# Biaxial strain in the (111) plane needed to reach a target minimum direct gap in RbZnF3 (cubic perovskite)

Using G0W0@PBE in ABINIT, we determine at which biaxial strain in the (111) plane the minimum direct gap of RbZnF3 (cubic perovskite) comes to 7.70 eV, within 0.01 eV. All structures were first relaxed with PBE. Only then were the listed properties calculated, with a different method. Calculations are available only at the following settings: 0, +0.5, +1 and +1.5 %.

At +1 %, the starting point, the result is 7.78 eV.
That lies too high. To learn which way the value moves, a second run is made at +0.5 %. It gives 7.83 eV.
A linear estimate from the last two results puts the target near +1.80 %. We run the closest available setting, +1.5 %, and obtain 7.70 eV.
This is close enough to 7.70 eV to stop, after three runs in total.